Search over biaxial strain in the (100) plane for a set density of states near the Fermi level of ReMoSe2S2 (Cm)

Question: at which biaxial strain in the (100) plane does the density of states near the Fermi level of ReMoSe2S2 (Cm) reach 0.494 states/eV per atom, within 0.007 states/eV per atom? Calculations with PBE+D3(BJ) in VASP 6.6.1 are used to find out. We can set up runs at 0, +1, +2 and +3 % and at no other setting.

Starting at 0 %, the calculation gives 0.411 states/eV per atom. With the first run at the end of the range and the result too low, the search can only go one way. +2 % comes next and gives 0.477 states/eV per atom. The step helped but fell short. Next is +3 %, with 0.514 states/eV per atom. Result: no setting found. The target, 0.494 states/eV per atom, lies between what +2 % and +3 % give. These two are neighbours and both fall outside the tolerance. Of the two, +2 % is closer, at 0.477 states/eV per atom. A linear estimate places the target near +2.5 %.